At what biaxial strain in the (001) plane does the strain normal to the plane of Mo2N (I4_1/amd) come to 2.8 %, within 0.3 %? Calculations with PET-OMAD-S in UPET answer this. The available settings are limited to -3, -1.5, +1.5 and +3 %.

We start at +3 % and get −2.5 %. Our current value is too low, and a crystal that is stretched in a plane usually gets thinner across it. The search therefore moves to +1.5 %, which gives −1.4 %.

The last two runs, joined by a straight line, put the target at roughly −4.2 %. At −3 %, the closest setting to that, the result is 2.9 %. This is close enough to the target, and no further runs are needed.